The aim is to find the biaxial strain in the (010) plane at which the minimum direct gap of ScAlO3 (Pnma) comes to 5.73 eV, within 0.01 eV. Calculations with mBJ in VASP 6.6.1 are used for this. Before these calculations, the structures were relaxed with PBEsol, which is not the method used here. The available settings are limited to -1.5, -0.75, 0, +0.75 and +1.5 %, and no runs can be made at other values.

Starting at 0 %, the result is 5.81 eV. The value is too high, but a single run does not indicate the direction. A second run at +1.5 % gives 5.66 eV. A straight line through the last two runs reaches the target at about +0.80 %. The nearest setting available is +0.75 %, which gives 5.73 eV. The result lies within the tolerance of the target value, so the search is complete after three runs.